Biaxial strain in the (001) plane as a control parameter for the density of Si (diamond)

Aim of this experiment: find the biaxial strain in the (001) plane that brings the density of Si (diamond) to 2.36 g/cm³ (tolerance 0.01 g/cm³). Method: MS2, as implemented in VASP. In this protocol, the allowed settings are fixed to -2, -1, 0, +1 and +2 %. Intermediate settings cannot be run.

At 0 %, the first calculation gives 2.33 g/cm³. Known from physics: stretching a crystal usually lowers its density. With the current value too low, the search moves to -2 % and obtains 2.39 g/cm³.

A straight line through the last two runs reaches the target at about -1.0 %. The nearest available setting is -1 %, which gives 2.36 g/cm³. The target is reached within the tolerance after three runs, and the search is complete.